### Tuning the minimum direct gap of ZnS (P6_3mc) by biaxial strain in the (0001) plane

At which biaxial strain in the (0001) plane does the minimum direct gap of ZnS (P6_3mc) reach 2.38 eV, within 0.01 eV? Calculations with RPBE in Quantum ESPRESSO answer this. Before these calculations, each structure was relaxed with PBEsol. Calculations can be run at -0.8, 0, +0.8 and +1.6 % only.

At 0 % the result is 2.43 eV. Too high. With one run the direction is unknown, so a second run is made at +0.8 %: 2.38 eV. The result is within the tolerance, and the search stops.